This page records a search among 8 crystals that contain zirconium for a density of states near the Fermi level of 0.7 states/eV per atom (tolerance 0.1 states/eV per atom). Each candidate was calculated individually with SCAN as implemented in VASP. All calculations start from structures relaxed with LDA. The table below lists the mean atomic mass of each candidate, which is already known.

```
candidate  structure  mean atomic mass (u)
Zr4ZnPt         C2/m                104.23
Ba6ZrSnO2     P4/mmm                106.59
ZrTiSi4         Amm2                 41.91
ZrHfN2         P-6m2                 74.43
ZrTaN2         P-6m2                 75.05
ZrRu2MoN2       P4mm                 69.55
ZrWSi4          F222                 64.57
ZrTa3Si4        Pmm2                 93.30
```

Earlier results for crystals that contain zirconium show that those with a higher mean atomic mass mostly have a higher density of states near the Fermi level. This tendency guides the choice of the next candidate.

The search begins with ZrHfN2, which gives 0.2 states/eV per atom. To raise the result, a candidate with a higher mean atomic mass is needed. Zr4ZnPt, at 104.23 u, gives 0.7 states/eV per atom. The result for Zr4ZnPt, 0.7 states/eV per atom, lies within the tolerance, which ends the search after two runs.